Calculations with SevenNet-l3i5 in SevenNet are made for one candidate after another, to find which of 12 crystals of two elements has a Young's modulus of 129 GPa within 4 GPa. Earlier calculations give the mean nearest-neighbour distance of each candidate, listed below.

| candidate | mean nearest-neighbour distance (Å) |
|---|---|
| AuPt (P4/mmm) | 2.852 |
| ErS (rock salt) | 2.733 |
| Si7Sn (P-43m) | 2.408 |
| CuAu3 (Cu3Au type) | 2.867 |
| AlP (rock salt) | 2.512 |
| CoMo3 (Immm) | 2.653 |
| CoCu (Cm) | 2.458 |
| TaW (Cmmm) | 2.790 |
| Fe3Pd (Cu3Au type) | 2.642 |
| TaMo (Cmmm) | 2.764 |
| Nb3Mo (Fm-3m) | 2.840 |
| NbN (I4_1md) | 2.228 |

Among crystals of two elements, a larger mean nearest-neighbour distance has in earlier results mostly gone with a lower Young's modulus. The search makes use of this.

The first candidate is Fe3Pd, whose Young's modulus comes out as 70 GPa. This is too low, so a crystal with a smaller mean nearest-neighbour distance is taken next: AlP, whose mean nearest-neighbour distance is 2.512 Å. It gives 129 GPa. This crystal fulfils the requirement. No further candidates are examined.